### Finding the strain along [0001] under uniaxial stress that gives MgZnO2 (P3m1) the wanted band gap

The question is at which strain along [0001] under uniaxial stress the band gap of MgZnO2 (P3m1) reaches 1.86 eV, within 0.01 eV. I answered it with TPSS calculations in Quantum ESPRESSO. For the geometries, I used structures that had already been relaxed with PBEsol, a different method. Keep in mind that runs are only possible at -3, -1.5, 0, +1.5 and +3 %, so the answer has to be one of those settings.

The first run, at 0 %, gives 1.93 eV.

The value is above the target, but a single run doesn't show the direction. A second run at +3 % gives 1.86 eV.

Good enough, as it's inside the tolerance, and the search ends there.